Using MACE with MACE-MPA-0, I determine at which strain along [001] under uniaxial stress the density of Sc2O3 (C2/m) is 3.93 g/cm³, to within 0.01 g/cm³. The set of settings I can compute is fixed to 0, +1.5, +3 and +4.5 %, and no other setting can be checked.

I begin with a run at 0 % and obtain 4.03 g/cm³. The last run left the value too high. Given that stretching a crystal usually lowers its density, the next setting should be +3 %. With it I get 3.96 g/cm³. The linear estimate from the last two runs is about +4.3 %. The closest setting is +4.5 %. It gives 3.92 g/cm³. The result lies within the tolerance. I end the search after three runs.